Screening crystals of three elements by band gap

Using PBE in Quantum ESPRESSO 7.5, I calculate the band gap of 11 crystals of three elements one at a time until one gives 1.2 eV within 0.1 eV. The crystal structures had been relaxed with LDA before these calculations.

The mean atomic mass of each candidate is already known and is listed below.

| candidate | structure | mean atomic mass (u) |
|---|---|---|
| Sc3InN4 | Pmmm | 38.2 |
| TiMoN2 | P-3m1 | 43.0 |
| LaAlO3 | R-3c | 42.8 |
| WMoO6 | Imma | 47.0 |
| ZnHgO2 | R3m | 74.5 |
| MgGeN2 | R3m | 31.2 |
| TiSi3C4 | P3m1 | 22.5 |
| Ge5SnN8 | R-3m | 42.4 |
| BaGe2Sn | Cmcm | 100.3 |
| CoNiSi2 | Pmn2_1 | 43.4 |
| Al6Co2Ni | P-3m1 | 37.6 |

My choice was guided by earlier results for crystals of three elements. In these, a higher mean atomic mass mostly comes with a smaller band gap.

Starting with ZnHgO2, I obtain a band gap of 0.0 eV. The last result falls short, so I turn to CoNiSi2, whose mean atomic mass of 43.4 u is lower. This gives 0.0 eV. Too low, so next comes TiSi3C4 with a lower mean atomic mass of 22.5 u, giving 1.1 eV. With this result, the search is complete. This is the crystal I was after.